The aim is to identify, among 12 mercury-doped crystals, one with a substitution energy of 2.903 eV (within 0.200 eV), calculating candidates one after another with PET-OMat-S in UPET.

Earlier calculations provide the change in volume per atom of each candidate, as given in the table below.

```
candidate   crystal structure                                                              defect  change in volume (%)
AlGaO3                    R3c                                          Hg-doped, cell of 40 atoms                 2.823
TiZnO3                    R-3                                          Hg-doped, cell of 40 atoms                 2.422
Ga3InCu4O8               P2/m                                          Hg-doped, cell of 32 atoms                 2.148
KMgF3        cubic perovskite                                          Hg-doped, cell of 35 atoms                 0.522
Ga3InP4                   R3m  Hg-doped, +3% biaxial strain in the (0001) plane, cell of 32 atoms                 0.615
GaIn3As4                  R3m                                          Hg-doped, cell of 32 atoms                 0.961
Al5In3P8                   Cm                                          Hg-doped, cell of 32 atoms                 1.431
GaIn2Sb3                 P3m1                                          Hg-doped, cell of 24 atoms                -0.613
AlInCu2O4                C2/m                                          Hg-doped, cell of 32 atoms                 5.165
MgAl2O4                   R3m                                          Hg-doped, cell of 28 atoms                 5.823
ZnSiP2                  I-42d                                          Hg-doped, cell of 40 atoms                 1.194
ZrHfAl4C5                 R3m                                          Hg-doped, cell of 33 atoms                 2.774
```

For mercury-doped crystals, earlier results indicate that the substitution energy is mostly higher where the change in volume per atom is larger. This relation was used to choose candidates.

The first candidate is Hg-doped ZnSiP2, with a calculated substitution energy of 1.175 eV. Below target. Next is Hg-doped TiZnO3, chosen for its larger change in volume per atom (2.422 %), with the result 2.996 eV. This crystal is therefore the one sought, and the search ends here.